At which strain along [010] under uniaxial stress does the transverse strain of PbZrO3 (Amm2) come to −0.25 %, within 0.05 %? Calculations with PBEsol in VASP 6.6.1 are used to answer this. Calculations are available only at the following settings: -1.5, -0.75, +0.75 and +1.5 %.

The first run, at −1.5 %, gives 0.52 %. Because a crystal that is stretched in one direction usually shrinks across it, a value that is too high points the search towards +0.75 %, where the result is −0.25 %. That is close enough to −0.25 %, and no further runs are made. In total two runs were needed.